Pressure needed for a given lattice parameter a in Nb2Si3C5 (R3m)

The question here is at which pressure the lattice parameter a of Nb2Si3C5 (R3m) reaches 3.1595 Å, within 0.0020 Å. It is answered with PBEsol calculations in VASP. Calculations for this entry are available only at 0, 2, 4 and 6 GPa.

The search begins at 4 GPa, where the result is 3.1444 Å.

The value so far is too low, and since pressure usually shortens the lattice parameters, the next setting to try is 0 GPa, which gives 3.1665 Å.

By a linear estimate from the last two runs, the target should lie near 1.3 GPa. Using the closest available setting, 2 GPa, gives 3.1553 Å.

Although 0 GPa and 2 GPa are adjacent settings whose results enclose the target of 3.1595 Å, neither falls within the tolerance, so the search finds no match. Of the two, 2 GPa comes closest at 3.1553 Å. A linear interpolation between them suggests the target would be reached near 1.3 GPa.